To find the biaxial strain in the (001) plane that brings the volume per atom of Pt (fcc) to 14.90 Å³ (within 0.03 Å³), I ran a series of PBEsol calculations with the unnamed code. You can't pick an arbitrary value here. Runs are possible only at -3, -1.5, 0, +1.5 and +3 %.

The run at 0 % is the starting point, and it yields 15.04 Å³.
The value so far is too high. Since stretching a crystal usually gives it more volume, the next setting to try is −1.5 %, and that gives 14.90 Å³.
That meets the target within the tolerance, and the search ends here.